Search over 11 films that contain bismuth. Target electron affinity: 2.634 eV within 0.040 eV. Each candidate is a separate PBEsol calculation in GPAW 26.7.0. Structures come from an earlier relaxation with PBE. For each candidate, the band gap is already known from earlier calculations. The values are:

| candidate | crystal structure | film | band gap (eV) |
|---|---|---|---|
| Ge2BiSbTe5(010) | Cm | 6.2 Å | 0.8 |
| Bi2SO2(101) | I4/mmm | 11.1 Å | 1.6 |
| GaInBiAs(11-20) | R3m | 8.9 Å | 0.6 |
| Ga4BiSbP2(11-20) | – | 8 Å, Bi at the surface | 1.0 |
| Bi2SeO2(101) | I4/mmm | 3.7 Å | 1.6 |
| ZnHgBiBr(11-20) | P3m1 | 9.4 Å | 0.5 |
| In2BiSb(110) | – | 9 Å, Bi at the surface | 0.5 |
| TlBiSe2(11-20) | R-3m | 4.3 Å | 1.6 |
| Bi2SbAs(11-20) | – | 9 Å, As at the surface | 0.2 |
| Ga5Bi2Sb3(110) | – | 11 Å, Bi at the surface | 0.3 |
| AlBiO3(11-20) | R3c | 5.4 Å | 2.4 |

The search relies on earlier results for films that contain bismuth. In these, the electron affinity is mostly smaller where the band gap is larger.

First: Ga4BiSbP2(11-20). Result: 3.592 eV. That is too high. Next comes a crystal with a larger band gap: AlBiO3(11-20), at 2.4 eV. It gives 2.623 eV. The target was 2.634 eV. This crystal meets it. No further candidates are needed.